# Screening crystals of space group Pm that contain nitrogen by band gap

This search goes through 9 crystals of space group Pm that contain nitrogen one at a time, calculating the band gap with LDA in CP2K, until one reaches 0.476 eV within 0.100 eV. Previous calculations provide the volume per atom for every candidate, listed below.

| candidate | volume per atom (Å³) |
|---|---|
| Si3C3N8 | 8.08 |
| SiGe4SnN8 | 12.19 |
| AlIn3N4 | 13.87 |
| ZrSi3Ge2N8 | 11.81 |
| Al2Ga2SbN3 | 14.06 |
| Al6As4PN | 19.39 |
| Sc2GaBN4 | 10.08 |
| MgScGaSnN4 | 13.03 |
| AlIn3AsN3 | 16.46 |

Among earlier results for crystals of space group Pm that contain nitrogen, those with a larger volume per atom mostly have a smaller band gap, which guides the choice here. Starting with Sc2GaBN4, we obtain 1.752 eV. That is too high, so next is a crystal with a larger volume per atom: AlIn3N4, at 13.87 Å³. It gives 0.462 eV. This meets the target of 0.476 eV, so it is the crystal in question.